This search uses PBE in the unnamed plane-wave code to find out at which pressure the band gap of CaF2 (fluorite) comes to 7.26 eV, within 0.02 eV. Runs can be done only at -2, -1, 0, 0.3, 0.7, 1.5, 3, 5, 7.5 and 10 GPa, and at no other settings.

Run one is at 0.3 GPa and comes out at 7.16 eV. That is below the target, and a single run does not show which way to move, so a second run is made at 3 GPa. It gives 7.35 eV. A linear estimate from the last two runs points to about 1.72 GPa. The closest setting we can use is 1.5 GPa, and it gives 7.25 eV. This is close enough to 7.26 eV, and the search ends.